We're searching for the share of Si replaced by Ti that gives SiO2 (I-42d) a mean nearest-neighbour distance of 1.74 Å, plus or minus 0.01 Å, by running SevenNet-0 in SevenNet at several settings. Runs exist for 0, 25, 50, 75 and 100 %. Those are the only settings we can pick from.

The first run, at 50 %, gives 1.66 Å. The result is too low. To find out which direction helps, we make a second run at 25 %, which comes out at 1.64 Å. Since the step went the wrong way, the next run goes to the other side, at 100 %, and gives 1.82 Å. A linear estimate from the last two points puts the target near 67 %. So we go to 75 %, the closest available setting, and get 1.74 Å. That's close enough to 1.74 Å: 75 % gives 1.74 Å, and we needed four runs.